### Searching crystals of space group P4_2/mnm for a given maximum zone-centre phonon frequency without LO shift

Among 13 crystals of space group P4_2/mnm, we are looking for one with a maximum zone-centre phonon frequency without LO shift of 332 cm⁻¹, within 20 cm⁻¹. We compute the maximum zone-centre phonon frequency without LO shift for one crystal after another, using SevenNet-l3i5 in SevenNet 0.13.0.

From earlier calculations, we already know the volume per atom of each candidate:

```
candidate	volume per atom (Å³)
ZnBi2O6	13.51
Na3AgO3	15.28
LuPd4P2	16.22
Zn3Co	15.54
Ta2CdO6	12.82
LuCo4P2	12.38
SnO2	12.61
MgNb2O6	11.91
LuPt4P2	16.57
Ta2ZnO6	11.88
CuBi2O6	13.48
Al3Co	15.28
ZnO	13.00
```

Earlier results give a useful rule for crystals of space group P4_2/mnm: where the volume per atom is larger, the maximum zone-centre phonon frequency without LO shift is mostly lower. We let this guide the choice.

1. Our first choice is MgNb2O6, and we get 815 cm⁻¹.
2. The result exceeds the target. The next choice, LuPd4P2, has a larger volume per atom of 16.22 Å³ and gives 335 cm⁻¹.

LuPd4P2 meets the target with 335 cm⁻¹. That took two runs.